This search looks among 12 crystals of space group P4/mmm for one with a transverse speed of sound of 2.83 km/s, within 0.07 km/s. Candidates are calculated one by one with PBEsol in the unnamed code. The table below shows the volume per atom for each candidate. The values come from earlier calculations.

```
candidate,volume per atom (Å³)
TaCuIr2,14.174
NbRhIr2,14.483
NbCo6Mo,11.479
InSb2BrO4,15.504
NaLaZr2O6,13.733
Gd4BiSbN4,20.516
Ti2AlCu,14.642
Ta2PtW,16.423
BaSrAsCl,31.563
Li5TiAs2N,13.393
ZrGeN2,11.813
LaYAl2O6,10.331
```

For crystals of space group P4/mmm, earlier results link the volume per atom and the transverse speed of sound. A larger volume per atom mostly means a lower transverse speed of sound. The choice of candidates follows this rule.

We start with Li5TiAs2N, which gives 3.93 km/s. Too high. A crystal with a larger volume per atom is next. Gd4BiSbN4 has 20.516 Å³ and gives 1.50 km/s. A linear estimate from the last two results gives a volume per atom of about 16.617 Å³. The closest remaining candidate is Ta2PtW, at 16.423 Å³. It gives 2.15 km/s. This is under the target. Next is NaLaZr2O6, with a smaller volume per atom of 13.733 Å³. The result is 3.81 km/s. A straight line through the last two points suggests a volume per atom of about 15.321 Å³. The candidate left that comes nearest is InSb2BrO4, with 15.504 Å³. It gives 2.48 km/s. A straight line through the last two results puts the target at a volume per atom of about 15.038 Å³. Of the candidates left, Ti2AlCu comes nearest, with 14.642 Å³. It gives 3.50 km/s. The search ends without a match. From the results so far and the search rule, the wanted crystal should have a volume per atom between 14.642 Å³ and 15.504 Å³. No untried candidate lies in that range. The closest result was that of InSb2BrO4, at 2.48 km/s.